## A target Fermi velocity among crystals of two elements

The task is to find, among 12 crystals of two elements, a crystal whose Fermi velocity is 7.5 ×10⁵ m/s to within 0.2 ×10⁵ m/s. I run LDA calculations in Quantum ESPRESSO for one candidate after another. For the structures themselves I relied on a prior relaxation with r2SCAN.

The table below gives the mean atomic mass of each candidate, which is known in advance.

```
candidate           mean atomic mass (u)
AlCo (CsCl type)                    43.0
CoRu (CsCl type)                    80.0
NiSi (P6_3/mmc)                     43.4
CuPt (R-3m)                        129.3
AgPt (R-3m)                        151.5
CuO (zinc blende)                   39.8
PtIr (Cmmm)                        193.7
SnC (WC type)                       65.4
TiAl (P4/nmm)                       37.4
CoAs (NiAs type)                    66.9
TiSi (Cmmm)                         38.0
Ni3Ge (Cu3Au type)                  62.2
```

Earlier results on crystals of two elements link a higher mean atomic mass to a higher Fermi velocity in most cases, and I rely on that when picking candidates. I start with TiAl, whose Fermi velocity comes out as 2.5 ×10⁵ m/s. The result lies below the target. Next I take AgPt, with a higher mean atomic mass of 151.5 u, and obtain 8.2 ×10⁵ m/s. Fitting a straight line through the two latest results, I estimate a mean atomic mass of about 137.5 u. No remaining crystal is closer than CuPt, with 129.3 u, which gives 7.4 ×10⁵ m/s. This is the crystal I was looking for, so the search ends here.